Tuning the band gap of TaNbO5 (Pmm2) through the biaxial strain in the (001) plane

The aim of this part of the work was to locate the biaxial strain in the (001) plane for which the band gap of TaNbO5 (Pmm2) equals 1.597 eV within a tolerance of 0.007 eV. The calculations were carried out with PBE in VASP. Since runs are possible only at -1, 0, +1 and +2 %, the answer is restricted to these values.

An initial calculation at 0 % yields 1.644 eV.
Being too high, this result called for a second run to establish the direction of change. At +2 %, we obtain 1.546 eV.
Drawing a straight line through the last two points suggests that the target is reached at roughly +1.0 %. At the nearest available setting, +1 %, the calculation yields 1.600 eV.
The result is thus within the tolerance, and the search concluded after three runs in total.